### GeSe (single layer): matching a target electron affinity through the strain along a shortest lattice vector under uniaxial stress

Our goal was an electron affinity of 3.48 eV, within 0.01 eV, for GeSe (single layer). The question was which strain along a shortest lattice vector under uniaxial stress gave this, and we found out by calculation with PBEsol in GPAW 26.7.0. We could only run calculations at 0, +0.8, +1.6 and +2.4 %, so we limited the search to these settings.

The first run, at 0 %, gave 3.44 eV. We had started at one end of the range, and the result there was already too low. Because no setting lay further out on that side, the search could only continue in the other direction. The next run used +1.6 % and returned 3.54 eV. The last two runs defined a straight line, which met the target at about +0.64 %. We chose +0.8 % as the nearest setting, and it gave 3.48 eV. This met the target of 3.48 eV within the tolerance, so we stopped.